At which biaxial strain in the (001) plane does the volume per atom of Ba3HfSn2O9 (P4/mmm) come to 14.32 Å³, within 0.03 Å³? This was answered with PET-OMat-S calculations in UPET. Runs were possible only at -3, -2, -1 and 0 %.

The first run, at 0 %, gave 14.74 Å³.

It is known that stretching a crystal usually gives it more volume. Because the current value was too high, -2 % was chosen next. It gave 14.34 Å³. This was within the tolerance, and the search for 14.32 Å³ ended after two runs.